Searching among crystals of two elements for a given mean nearest-neighbour distance

Which of 14 crystals of two elements has a mean nearest-neighbour distance of 2.5214 Å, within 0.0500 Å? We calculate the mean nearest-neighbour distance for one candidate at a time, using PBE in VASP 6.6.1.

We start from what is known. The following table lists the mean atomic mass of each candidate.

```
candidate   structure  mean atomic mass (u)
Bi4P           I4/mmm                   173
LiCl        rock salt                    21
AgW3       Cu3Au type                   165
KAu2         P6_3/mmc                   144
ReO3        ReO3 type                    59
NiPd           P4/nmm                    83
GaP              Pa-3                    50
WS3            P2_1/c                    70
IrTe2            C2/m                   149
Ni3Mo            Pmmn                    68
ZrAu2          I4/mmm                   162
SiO2              R32                    20
Pt7Sb           Fm-3m                   186
NaSb        NiAs type                    72
```

We can make use of earlier results for crystals of two elements. In those, the mean atomic mass and the mean nearest-neighbour distance mostly rise together, so a higher mean atomic mass points to a larger mean nearest-neighbour distance.

We start the search with KAu2 and obtain 3.0603 Å.

The value is above the target. We therefore choose WS3, which has a lower mean atomic mass of 70 u, and obtain 2.2281 Å.

Drawing a straight line through the last two results, we expect the target near a mean atomic mass of 96 u. The closest remaining candidate is NiPd at 83 u, and it gives 2.5342 Å.

This crystal meets the target of 2.5214 Å. The search took three runs.